Which of 13 crystals that contain titanium has a degree of spin polarisation near the Fermi level of 99.3 %, within 4.0 %? We answer this by calculating the degree of spin polarisation near the Fermi level of one candidate after another with PBEsol in Quantum ESPRESSO 7.5.

Earlier calculations provide the mean nearest-neighbour distance of each candidate, listed as follows.

```
candidate           mean nearest-neighbour distance (Å)
KTiPI (R3m)                                       2.761
TiAlCo2 (P4/mmm)                                  2.494
TiNbO4 (R-3m)                                     2.098
TiVPb2O6 (P4/mmm)                                 2.095
HfTiN2 (P-6m2)                                    2.168
NaTiO2 (R-3m)                                     2.128
TiFeO3 (R3c)                                      1.922
Ca2TiFeO6 (P4/mmm)                                2.017
Ti2Ta3N5 (P-6m2)                                  2.172
TiNiCuW (F-43m)                                   2.588
TiTaO4 (R-3m)                                     2.074
La2TiFeO6 (Fm-3m)                                 2.097
TiCrCN (P4/mmm)                                   2.051
```

For crystals that contain titanium, earlier results indicate that the degree of spin polarisation near the Fermi level is mostly lower where the mean nearest-neighbour distance is larger. This trend guides the search.

NaTiO2 is calculated first and gives a degree of spin polarisation near the Fermi level of 47.9 %. This is below the target, so a crystal with a smaller mean nearest-neighbour distance is next: TiFeO3, with 1.922 Å. It gives 100.0 %. It is the crystal that was looked for, and the search ends here.